# Which share of Cr replaced by Mo gives CrB4 (Immm) the wanted lattice parameter c

At which share of Cr replaced by Mo does the lattice parameter c of CrB4 (Immm) reach 5.670 Å, within 0.010 Å? We answer this with PBEsol calculations in VASP. Only the settings 0, 33.3, 66.7 and 100 % are available for runs.

The first run, at 100 %, gives 5.760 Å. The first result, taken at an end of the range, was too high. This leaves only one direction open. Running with 66.7 % gives 5.671 Å. The deviation from the target of 5.670 Å is within the tolerance, so no further runs are needed.